My target is a density of states near the Fermi level of 1.945 states/eV per atom for CuRh (WC type), with a tolerance of 0.040 states/eV per atom. I vary the share of Cu replaced by Pd and calculate each setting with LDA in SIESTA. All structures were relaxed beforehand with PBE, and I kept them fixed for the calculations reported here. I have set up calculations at 0, 33.3, 66.7 and 100 % only. Settings between these values are not possible.

At 33.3 % I get 1.518 states/eV per atom.
The value is below the target, and with a single point I cannot tell which way to move. I tried 0 % next and got 1.256 states/eV per atom.
From a straight line through the two most recent points, the target should be near 88 %. Running at 100 %, the closest available setting, gives 1.963 states/eV per atom.
Since this is within the tolerance, no further runs were needed.